Target: a maximum zone-centre phonon frequency without LO shift of 182 cm⁻¹, within 20 cm⁻¹, among 14 crystals that contain chromium. Each candidate is calculated in turn with PET-OMat-S in UPET 0.3.1.

The candidates and their bulk modulus, taken from earlier calculations:

```
candidate,bulk modulus (GPa)
Ti4Cr2CN (P-3m1),179.32
HfTaCrN3 (P3m1),263.50
Sr2CrCuO4 (P4/mmm),104.74
CrGeTe2 (P-3m1),52.69
CrMo3N4 (P2/m),326.42
Cr3Si4As2 (C222),166.21
Ti3Cr3Al2C4 (P3m1),165.66
Li2Cr3SO8 (R-3m),120.42
HfCrN2 (Imm2),232.58
HfNb2CrC4 (R3m),248.46
CrCuSn2O6 (R3),147.08
Ta5CrC6 (C2/m),305.53
Li2Cr3SeO8 (R-3m),116.98
CrCdTeSe (R3m),40.61
```

Earlier results for crystals that contain chromium show that those with a higher bulk modulus mostly have a higher maximum zone-centre phonon frequency without LO shift. This was used to guide the choice.

The search starts with HfNb2CrC4, for which a maximum zone-centre phonon frequency without LO shift of 647 cm⁻¹ is obtained. To bring the result down, CrCdTeSe is calculated next, with a lower bulk modulus of 40.61 GPa. It gives 185 cm⁻¹. This crystal is the one sought, and the search ends.